**Tuning the uniaxial stress of Al2AsP (P-4m2) by strain along [001] under uniaxial stress**

We look for the strain along [001] under uniaxial stress that brings the uniaxial stress of Al2AsP (P-4m2) to 2.03 GPa, to within 0.20 GPa, with GFN1-xTB calculations run in tblite 0.8.0. Calculations are limited to the settings -3, -1.5, +1.5 and +3 %.

At +1.5 %, the first result is 0.92 GPa. So far the result is too low, and more stretching needs more tensile stress. The search therefore moves to +3 % and obtains 1.92 GPa. The result is close enough to 2.03 GPa, and the search ends here.